Goal: an effective electron mass of 0.287 mₑ, within 0.020 mₑ, among 11 crystals of space group Fm-3m. Method: PBEsol in GPAW, applied to one candidate after another.

For each candidate, earlier calculations provide the band gap. These values are collected below.

```json
[
  {"candidate": "Cs2PdF6", "band gap (eV)": 2.254},
  {"candidate": "K3P", "band gap (eV)": 0.940},
  {"candidate": "Na2AgSbBr6", "band gap (eV)": 0.552},
  {"candidate": "RbK2BiCl6", "band gap (eV)": 3.757},
  {"candidate": "Sr2TiPbO6", "band gap (eV)": 1.998},
  {"candidate": "Ba2HfPbO6", "band gap (eV)": 2.406},
  {"candidate": "Tl2SiF6", "band gap (eV)": 4.692},
  {"candidate": "Rb2YAgCl6", "band gap (eV)": 3.518},
  {"candidate": "ZrGe2SnO6", "band gap (eV)": 1.575},
  {"candidate": "Na3YF6", "band gap (eV)": 5.264},
  {"candidate": "BaSrTi2O6", "band gap (eV)": 1.823}
]
```

The trend holds within crystals of space group Fm-3m. Earlier results link a larger band gap to a larger effective electron mass in most cases. So the band gap guides the choice.

Starting with Rb2YAgCl6, we obtain 0.372 mₑ. We are above the target. We pick a crystal with a smaller band gap. That is Cs2PdF6, with 2.254 eV, and it gives 3.114 mₑ. The result for Cs2PdF6 moved away from the target, against the rule of thumb. So the band gap is not all that counts. The search continues. We are above the target. We pick a crystal with a smaller band gap. That is Na2AgSbBr6, with 0.552 eV, and it gives 0.262 mₑ. Drawing a straight line through the last two results gives about 0.567 eV for the band gap. Of those left, K3P (0.940 eV) is nearest: 0.158 mₑ. K3P did not behave as the rule of thumb predicts. Its result is further from the target. The band gap is only part of the picture. We are below the target. We pick a crystal with a larger band gap. That is ZrGe2SnO6, with 1.575 eV, and it gives 0.296 mₑ. The target was 0.287 mₑ. This crystal meets it, so the search stops here.